## The biaxial strain in the (110) plane at which Ga3AlN4 (P-43m) reaches a target volume per atom

The aim was to find the biaxial strain in the (110) plane that brings the volume per atom of Ga3AlN4 (P-43m) to 11.66 Å³, within 0.03 Å³. The calculations used PET-OMat-S in UPET. Calculations are available only at 0, +1, +2 and +3 %.

At 0 %, the first calculation gave 11.47 Å³. So far the result is too low. It is known that stretching a crystal usually gives it more volume. The search therefore moves to +2 %. There the value is 11.83 Å³.

From the last two runs, a linear estimate puts the target at about +1.1 %. The run at the nearest setting, +1 %, yielded 11.64 Å³. This lies within the tolerance of the target value. No further runs are needed.